Finding the share of Si replaced by Sn that gives Si3Ge3N8 (Pm) a chosen band gap

For Si3Ge3N8 (Pm), the band gap should reach 0.7 eV, give or take 0.1 eV. The setting varied is the share of Si replaced by Sn, and each run uses PBEsol in VASP. Runs are available only at the following settings: 0, 33.3, 66.7 and 100 %.

At 0 %, the starting point, the result is 3.3 eV. Since the first value, taken at one end of the available settings, was too high, the remaining candidates all lie on a single side. Next comes 66.7 %, and it gives 1.4 eV. The last two runs, joined by a straight line, give an estimate of about 91 %. The next run therefore goes to 100 %, the nearest available setting, giving 0.7 eV. The result lies within the tolerance, and the search is finished.

Here is the full list of runs, kept in the order in which they were made.

```
share replaced (%)  band gap (eV)
0                             3.3
66.7                          1.4
100                           0.7
```